# Picking a crystal by its band gap: a look at crystals of space group Pmm2

Among 10 crystals of space group Pmm2, we calculate the band gap of one candidate at a time with mBJ in VASP, looking for one within 0.100 eV of 0.457 eV. These calculations start from structures that had already been relaxed with another method, PBE. To guide the search, the mean atomic mass of each candidate is listed below:

```
candidate    mean atomic mass (u)
Zr3HfO8                        48
Zr3HfSe8                       90
Zr3HfS8                        59
Sn8Te3Se3S2                   102
Hf3SnO8                        65
SrZr2SnO6                      48
SiGe                           50
Ba2ZrTiO6                      51
AlGaSbAs                       73
SiGe7                          67
```

The choice is guided by a pattern seen earlier in crystals of space group Pmm2. Those whose mean atomic mass is higher mostly have a smaller band gap.

Our first calculation, for Zr3HfS8, gives 1.477 eV. The result is above the target, so we turn to a crystal with a higher mean atomic mass, namely SiGe7 (67 u), which gives 0.473 eV. With this result, the search is over: this is the crystal we wanted, found after two runs.